In search of the right biaxial strain in the (11-20) plane: the mean nearest-neighbour distance of ZnSnO3 (R3c)

Using PET-OMat-S in UPET, I looked for the biaxial strain in the (11-20) plane at which the mean nearest-neighbour distance of ZnSnO3 (R3c) equals 2.0274 Å to within 0.0005 Å. Only the following settings could be computed: -0.75, 0, +0.75 and +1.5 %.

The first calculation, at 0 %, comes out at 2.0342 Å. So far the value was too high. It is well established that stretching a crystal usually moves its atoms apart, so the next setting to try was -0.75 %, and it gave 2.0276 Å. This is within the tolerance, so the search is over.